For Rh6GePb (P-6m2), we look for the biaxial strain in the (0001) plane that gives a density of states near the Fermi level of 0.92 states/eV per atom (within 0.01 states/eV per atom). Calculations with PBEsol in CP2K will tell us. A note on structures. These were relaxed with PBE before the calculations here. The available settings are -1.2, 0, +1.2 and +2.4 %. No values in between can be computed here.

We start at 0 %. The result is 0.83 states/eV per atom. The result lies below the target. One run gives no direction, so we test −1.2 %. That gives 0.81 states/eV per atom.

The value moved away from the target. We reverse and run at +1.2 %. This gives 0.87 states/eV per atom. A linear estimate from the last two runs puts the target near +3.2 %. We take the closest setting we have, +2.4 %. The result is 0.92 states/eV per atom. This is within the tolerance, and the search ends. In total we made four runs.